Using PBEsol calculations in Quantum ESPRESSO, one crystal at a time, we look among 12 crystals that contain zinc for a Grüneisen parameter of 1.31, within 0.06.

The shear modulus of every candidate is already known from earlier calculations, and the values are collected in the following table.

```
candidate  structure  shear modulus (GPa)
Zn3HgS4        P-43m                27.55
NaZnAs        P4/nmm                23.50
SrCaZnN2        Cmcm                40.92
ZnCdO2         P-4m2                24.42
Zn3CdTe4       P-43m                20.62
ZnCdTe2         P3m1                17.35
ZnO        rock salt                69.57
ZnBeCdTe3       P3m1                21.73
Y3Zn2Tl        P-3m1                35.41
MgZnSe2         P3m1                18.99
ZnNiAu2       P4/mmm                52.36
MgZn2Se3        P3m1                21.94
```

The search is guided by a trend seen in earlier results for crystals that contain zinc. In these, the ones with a higher shear modulus mostly have a larger Grüneisen parameter as well.

Beginning with Zn3CdTe4, we find 0.81. Since the result is too low, we choose Y3Zn2Tl, whose shear modulus of 35.41 GPa is higher. The calculation gives 1.34. With this result the search ends, since the crystal matches the target of 1.31.